### Locating the strain along [111] under uniaxial stress at which Ba2ZrPbO6 (Fm-3m) attains a target minimum direct gap

Using VASP 6.6.1 at the HSE06 level, we search for the strain along [111] under uniaxial stress at which Ba2ZrPbO6 (Fm-3m) attains a minimum direct gap of 3.87 eV, to within 0.01 eV. The geometries used here were obtained from earlier relaxations with r2SCAN. The search is restricted to the discrete settings -1, -0.5, 0, +0.5 and +1 %.

The search begins at 0 %, where the value is 3.89 eV. As the result lies above the target and the direction of change is not yet known, a second calculation is carried out at +1 %. It gives 3.84 eV. From a linear estimate through the last two points, the target should lie at roughly +0.40 %. At +0.5 %, the closest available setting, we obtain 3.87 eV. As this matches 3.87 eV within the tolerance, the procedure is complete after three runs.